Calculations with SevenNet-l3i5 in SevenNet 0.13.0 determine the mean nearest-neighbour distance of 13 crystals that contain tungsten, one at a time, until one comes to 2.01 Å, within 0.03 Å. The mean atomic mass is already known for each candidate:

| candidate | structure | mean atomic mass (u) |
|---|---|---|
| HfW2 | cubic Laves | 182.1 |
| Ti2NbCo8W | Pmm2 | 70.3 |
| W6P5N | P-62m | 106.0 |
| CrAlWN3 | R32 | 50.8 |
| ZrHfW4 | F-43m | 167.5 |
| La2MgWO6 | R-3 | 58.2 |
| W5SiB2 | I4/mcm | 121.1 |
| W2MoO9 | Cmmm | 50.6 |
| Fe2WB3 | Cmcm | 54.7 |
| Ta2W2Si7Ge | Pm | 83.2 |
| CrWN2 | I4mm | 66.0 |
| WMo | CsCl type | 139.9 |
| W2MoSi3Ge3 | Cm | 85.1 |

For crystals that contain tungsten, earlier results link the mean atomic mass to the mean nearest-neighbour distance: where the mean atomic mass is higher, the mean nearest-neighbour distance is mostly larger. The choice of candidates follows this.

For Ta2W2Si7Ge, the first candidate, the mean nearest-neighbour distance comes out as 2.64 Å. The target lies below this value, so W2MoO9, at a lower mean atomic mass of 50.6 u, is calculated next: 1.93 Å. A straight line through the last two points suggests a mean atomic mass of about 54.3 u, so Fe2WB3, with 54.7 u, is next. It gives 1.98 Å. This crystal meets the target of 2.01 Å, so the search stops here.